Search of crystals that contain gallium for a given minimum direct gap

The 17 crystals that contain gallium are searched for a minimum direct gap of 1.265 eV, within 0.070 eV, by calculating one candidate at a time with PBEsol+D3 in GPAW. Earlier calculations provide the volume per atom of every candidate, listed below.

| candidate | volume per atom (Å³) |
|---|---|
| GaAlAs2 (P-4m2) | 22.6 |
| GaAs (wurtzite) | 22.6 |
| Ga3AlN4 (P3m1) | 11.4 |
| AlGa2N3 (Cm) | 11.3 |
| AlGa3As2P2 (Cm) | 21.4 |
| GaAlP2 (Pmn2_1) | 20.3 |
| AlGaInP3 (P3m1) | 21.8 |
| Ga3InSe4 (P3m1) | 24.6 |
| GaInS2 (P-3m1) | 23.0 |
| GaIn5Se5S (P3m1) | 26.6 |
| Ga3As2P (I-4m2) | 21.8 |
| Ga4Se3S (P3m1) | 23.1 |
| GaIn2P3 (Imm2) | 23.2 |
| GaAlSb2 (Pmn2_1) | 28.4 |
| GaB2PN2 (I-4m2) | 9.6 |
| Al2Ga2AsP3 (Amm2) | 20.8 |
| GaAlAs2 (Pmn2_1) | 22.6 |

The choice is guided by earlier results for crystals that contain gallium: where the volume per atom is larger, the minimum direct gap is mostly smaller.

The first candidate is GaInS2, with a minimum direct gap of 1.000 eV.

Too low, hence a smaller volume per atom. Al2Ga2AsP3, at 20.8 Å³, gives 1.428 eV.

Too high. Next is GaAlAs2 (P-4m2), whose volume per atom is larger at 22.6 Å³, giving 1.092 eV.

To bring the value up, AlGa3As2P2 with a smaller volume per atom (21.4 Å³) is calculated next: 1.282 eV.

The result is within the tolerance, and this crystal is the one sought.